Goal: an in-plane stress of −2.7 GPa for VReMo2S8 (P-6m2), within 0.5 GPa, by adjusting the biaxial strain in the (0001) plane. Calculations: PBE+D3(BJ), the unnamed code. I have -2, -1, +1 and +2 % to choose from when setting up runs, and nothing in between.

At +2 % the result is 4.1 GPa. The result so far is too high. Since more stretching needs more tensile stress, I moved to +1 %, which gives 2.0 GPa. Drawing a straight line through the last two results puts the target near −1.2 %. So next is −1 %, giving −1.7 GPa. The linear estimate from the last two points is about −1.5 %. I ran the closest available setting, −2 %, and got −4.0 GPa. The two neighbouring settings −2 % and −1 % enclose the target of −2.7 GPa, but both results miss it by more than the tolerance. The best I have is −1 %, which gives −1.7 GPa. By linear interpolation, the target would sit at about −1.4 %.